## Finding the share of V replaced by Mo that gives VB2 (P6/mmm) a chosen lattice parameter c

We want to find the share of V replaced by Mo at which the lattice parameter c of VB2 (P6/mmm) comes to 3.0379 Å, to within 0.0200 Å, and use PBE calculations in Quantum ESPRESSO for this purpose. The calculations can only be run at the following settings: 0, 33.3, 66.7 and 100 %.

A first calculation at 66.7 % yields 3.2060 Å.

Too high, then. To learn which way to go, a second run is made at 0 %, and it gives 3.0258 Å.

This is within the tolerance of the target, so the search ends here.

Interpolating between the calculated points gives about 4.5 % as the setting for exactly 3.0379 Å.